For AlN (rock salt), the biaxial strain in the (111) plane giving a density of 4.290 g/cm³, within 0.010 g/cm³, was sought. The runs used PBE+D4 in CP2K. Runs were available for -1.6, -0.8, 0, +0.8 and +1.6 %, and only for these.

The search began at -0.8 %, which gave 4.227 g/cm³. The result up to this point was too low, and stretching a crystal usually lowers its density. The search accordingly moved to -1.6 %, where the value was 4.292 g/cm³. This lay close enough to 4.290 g/cm³, and the search was ended after two runs.